At which pressure does the density of ScS (rock salt) come to 3.68 g/cm³, within 0.01 g/cm³? Calculations with PW91 in Quantum ESPRESSO 7.5 answer this. Runs are possible at 0, 2, 4 and 8 GPa only.

Starting at 0 GPa, the calculation gives 3.61 g/cm³.

The value so far is too low. Since pressure raises the density, the search moves to 2 GPa, which gives 3.68 g/cm³.

The value falls within the tolerance of the target, which ends the search.